Here the biaxial strain in the (001) plane is varied until the band gap of YTaO4 (P2_1) lies within 0.02 eV of 3.23 eV. Every run uses PBEsol and the program Quantum ESPRESSO. The calculations can be carried out only at the following settings: -2, -1, 0, +1 and +2 %.

The first run, at 0 %, gives 3.12 eV. Too low so far. To learn which way the value moves, we add a run at +1 %, which yields 3.07 eV. A linear estimate from the last two runs puts the target at roughly -2.2 %. The nearest setting we can use is -2 %, and there the result is 3.26 eV. The runs at -2 % and 0 % bracket the target. A run at -1 %, inside that interval, yields 3.18 eV. The neighbouring settings -2 % and -1 % give results on either side of the target of 3.23 eV, and neither is within the tolerance. Of the two, -2 % comes closer, with 3.26 eV. If the result varied linearly between them, the target would be reached at about -1.6 %.

All of the calculations discussed so far are summarised below, in the order in which they were made.

```
strain (%)	band gap (eV)
0	3.12
1	3.07
-2	3.26
-1	3.18
```